We look for the strain along [001] under uniaxial stress that gives Ca3Cu2Cl2O4 (I4/mmm) a density of 3.91 g/cm³, within 0.01 g/cm³. Each run is a PET-OMat-S calculation in UPET. Runs were possible at a fixed set of settings only. These were -2.4, -1.2, 0, +1.2 and +2.4 %.

At 0 %, the calculation gives 3.88 g/cm³. The search tries -1.2 % next and gets 3.91 g/cm³. The reason for this choice is simple. The value was too low, and stretching a crystal usually lowers its density. That meets the target of 3.91 g/cm³, so the search is over.